You want to know what pressure brings the maximum atomic spin moment of Mn2PCl (R-3m) to 3.517 μB, give or take 0.010 μB. I find out with PBE in GPAW 26.7.0. Keep in mind that the setup allows 0, 1.5, 3, 4.5 and 6 GPa and nothing else.

At 0 GPa, the first run comes out at 3.677 μB.

The first run was made at an extreme of the available settings, and the value obtained was too high. Only the settings on one side therefore remain, and 3 GPa is taken next. It gives 3.575 μB.

The linear estimate from the last two runs puts the target at about 4.7 GPa. At 4.5 GPa, the closest setting I can use, the value is 3.523 μB.

It falls within the tolerance, which ends the search after three runs.